For AlB4SbAs4 (Cm), the shear strain between [010] and [001] is sought at which the band gap comes to 0.553 eV (within 0.008 eV). Calculations with PBE in Quantum ESPRESSO were used for this. It should be kept in mind that calculations are possible at 0, +1.5, +3 and +4.5 % and at no other settings.

A first calculation was made at +1.5 %, giving 0.599 eV.

As the result is too high and the direction is not yet clear from one point, 0 % was tried as well. This gives 0.621 eV.

A straight line through the last two runs reaches the target at about +4.6 %. The nearest available setting is +4.5 %, which gives 0.461 eV.

The target is bracketed by +1.5 % and +4.5 %. At +3 %, which lies between them, 0.553 eV is obtained.

That lies within the tolerance, and no further runs were needed.